The volume per atom of ZrNiGe2 (Pmn2_1) depends on the biaxial strain in the (010) plane, and the task is to find the setting at which it equals 16.090 Å³ within 0.030 Å³. All calculations use PBEsol in GPAW 26.7.0. For this question, the available settings are -2, -1, 0, +1 and +2 %. Runs at any setting in between cannot be made.

As a starting point, a run at 0 % yields 15.780 Å³. Stretching a crystal usually gives it more volume, as is known from physics. With the current value too low, this fixes the side on which the next setting lies, and +1 % was therefore run. Its result was 15.930 Å³.

The last two runs define a straight line that crosses the target at about +2.1 %. Of the available settings, +2 % is closest, and it yields 16.075 Å³. This result lies close enough to the target, so no further runs are needed.

The runs discussed so far are summarised in the table below, which keeps the order in which they were performed.

| strain (%) | volume per atom (Å³) |
|---|---|
| 0 | 15.780 |
| 1 | 15.930 |
| 2 | 16.075 |